Adjusting pressure to reach a target Poisson's ratio in MgS (rock salt)

At which pressure does the Poisson's ratio of MgS (rock salt) reach 0.2417, within 0.0020? We answer this with calculations using PBEsol in Quantum ESPRESSO 7.5. Runs can be done at 0, 3, 6, 9 and 12 GPa, and at no other setting.

Starting at 0 GPa, the calculation gives 0.2157. The result of the first run, made at the edge of the range of settings, was below the target. This leaves settings on one side only. Of these, 3 GPa is run next, with the result 0.2262. The target is not yet reached, but the direction is correct. The next setting is 9 GPa, which gives 0.2430. No further runs are needed, because this value is within the tolerance. In total, the search took three runs. If we interpolate between the runs, the setting for exactly 0.2417 is about 8.54 GPa.